Search among crystals of space group Pm-3m for a target Young's modulus

This search looks among 10 crystals of space group Pm-3m for a Young's modulus of 88 GPa, within 9 GPa, calculating one candidate at a time with PET-OMat-S in UPET. From earlier calculations, the volume per atom is known for every candidate:

```
candidate,volume per atom (Å³)
Sc3GeSn,25.349
Zn4TeSe3,20.752
La3CoBr3,31.257
Ni3PdSi8,14.057
Ho3YN4,14.550
ZnMo3N,13.735
Co4C,10.249
Mg3PCl3,20.560
La4Bi3Sb,36.507
Al3RhN,12.343
```

In earlier results for crystals of space group Pm-3m, crystals with a larger volume per atom mostly show a lower Young's modulus, and the candidates are chosen accordingly. Co4C is the first candidate. Its Young's modulus is 226 GPa. Sc3GeSn follows, as its volume per atom of 25.349 Å³ is larger and the last result was too high. The result is 93 GPa. With the target of 88 GPa met within the tolerance, this crystal is the one that was looked for.